We look for a crystal with a minimum direct gap of 1.01 eV, within 0.04 eV, among 13 sheets that contain sulfur, calculating one candidate after another with rev-vdW-DF2 in Quantum ESPRESSO. Previous calculations supply the mean nearest-neighbour distance of all the candidates, gathered in the table below.

| candidate | form | mean nearest-neighbour distance (Å) |
|---|---|---|
| W2SeS3 | single layer | 2.434 |
| Bi2S3 | 3 layers | 2.791 |
| MoS2 | 2 layers | 2.409 |
| WS3 | 2 layers | 2.224 |
| ZrS2 | 2 layers | 2.567 |
| Bi3SbTe4S2 | single layer | 2.943 |
| PdS2 | single layer | 2.190 |
| WMoSe2S2 | 2 layers | 2.454 |
| ZrHfS4 | 2 layers | 2.552 |
| AlGe2SbS5 | single layer | 2.600 |
| SnBiSbS4 | single layer | 2.784 |
| WS2 | 5 layers | 2.417 |
| ZrSeS | 3 layers | 2.608 |

The choice is guided by what earlier results show for sheets that contain sulfur: those with a larger mean nearest-neighbour distance mostly have a smaller minimum direct gap. First up is AlGe2SbS5: its minimum direct gap comes out at 0.86 eV. To bring the value up, the next choice has a smaller mean nearest-neighbour distance: ZrHfS4, at 2.552 Å, giving 1.04 eV. At 1.04 eV, ZrHfS4 is close enough to 1.01 eV, so the search ends after two runs.